**A wanted change in volume per atom among point defects in crystals that contain oxygen**

The search covers 9 point defects in crystals that contain oxygen and looks for a change in volume per atom of 1.164 % ± 0.200 %. Each candidate gets its own r2SCAN+rVV10 calculation in the unnamed code. Each candidate already has a calculated distance to the site's neighbours. The values are these:

```
candidate   crystal structure                      defect  mean distance to neighbours (Å)
SnO                    P4/nmm  Pt-doped, cell of 32 atoms                            2.010
Sn3O4                  P2_1/c  Ga-doped, cell of 28 atoms                            1.895
CoPtO2                   R-3m   P-doped, cell of 28 atoms                            2.057
MgZn2O3                  P3m1  Ga-doped, cell of 48 atoms                            1.879
Mg3Sn5O8                 P4mm  Ga-doped, cell of 32 atoms                            2.043
CaCdC2O6                  R-3  Lu-doped, cell of 40 atoms                            2.225
Mg2ZnSn5O8               Pmm2  Sb-doped, cell of 32 atoms                            2.072
TiO2                 P4_2/mnm  Cr-doped, cell of 24 atoms                            1.918
CaSiO3       cubic perovskite  Bi-doped, cell of 40 atoms                            2.036
```

Among point defects in crystals that contain oxygen, earlier results show that a larger distance to the site's neighbours mostly goes with a larger change in volume per atom. This guides the choice.

The first candidate is Ga-doped Sn3O4, with a change in volume per atom of -1.726 %. The result falls short of the target. We move to a larger distance to the site's neighbours and pick Pt-doped SnO (2.010 Å), which gives 1.192 %. The value falls within the tolerance, which makes this the crystal the search looks for.